## Target elastic constant C12 for GaBPN (P3m1): a search over biaxial strain in the (0001) plane

This workflow looks for the biaxial strain in the (0001) plane that brings the elastic constant C12 of GaBPN (P3m1) to 65.1 GPa, allowing a deviation of 2.0 GPa, and answers the question with PBEsol calculations in Quantum ESPRESSO. The available settings are 0, +1.2, +2.4 and +3.6 %, and runs at any other setting are not possible.

A first calculation at 0 % yields 79.9 GPa. With the starting setting at the edge of what is available and its result above the target, the search can only proceed in one direction. It moves to +1.2 %, where the calculation returns 65.0 GPa. The result is within the tolerance, so the workflow accepts it and stops the search.